We search 9 crystals of space group Pnma that contain tellurium for one with a minimum direct gap of 2.029 eV, allowing 0.070 eV either way. Each candidate is calculated on its own, with PBEsol in GPAW. Before we start, the table shows the known mean atomic mass of every candidate.

\begin{tabular}{lr}
\hline
candidate & mean atomic mass (u) \\
\hline
NaLiTe & 52.5 \\
K2Te3 & 92.2 \\
RbTlTe & 139.1 \\
BiSbTe3 & 142.7 \\
Cs2Te & 131.1 \\
KNaTe & 63.2 \\
Rb2Te & 99.5 \\
BaHfTe3 & 139.7 \\
CuBiTe2 & 131.9 \\
\hline
\end{tabular}

For crystals of space group Pnma that contain tellurium, a higher mean atomic mass mostly goes with a smaller minimum direct gap, as earlier results show. That helps us decide which candidate to try.

First we calculate NaLiTe and get a minimum direct gap of 2.343 eV.

That is too high, so next we try a crystal with a higher mean atomic mass: KNaTe, whose mean atomic mass is 63.2 u. It gives 2.010 eV.

We have found our crystal, so the search is finished.